The aim is to find, among 9 crystals that contain oxygen, a crystal with an energy of the first bright exciton of 5.560 eV, accepted within 0.100 eV. Each candidate is calculated separately with G0W0+BSE, using VASP. Before these calculations, the structures had been relaxed with a different method, r2SCAN. Previous calculations have determined the refractive index at 589 nm with excitons of each candidate. These values are collected in the table below.

```
candidate	refractive index at 589 nm, with excitons
ZrAl2PbO6 (R32)	2.311
WSnO5 (C2)	2.222
LiAlO2 (I4_1/amd)	1.717
MgO (rock salt)	1.749
HfZnO3 (R-3)	2.102
Zr2SiGeO8 (I-4m2)	2.020
MgO (R-3m)	1.690
TiO2 (Fd-3m)	1.833
CaTiO3 (R3c)	2.249
```

Previous results for crystals that contain oxygen point to a common trend, in which candidates with a higher refractive index at 589 nm with excitons mostly have a lower energy of the first bright exciton. This trend is used to pick the next candidate. Starting with ZrAl2PbO6, the calculated energy of the first bright exciton is 3.893 eV. Since the value is too low, a candidate with a lower refractive index at 589 nm with excitons is chosen next. This is HfZnO3, whose refractive index at 589 nm with excitons is 2.102, and its result is 5.549 eV. This value matches 5.560 eV within the tolerance, so this crystal is the one that was looked for.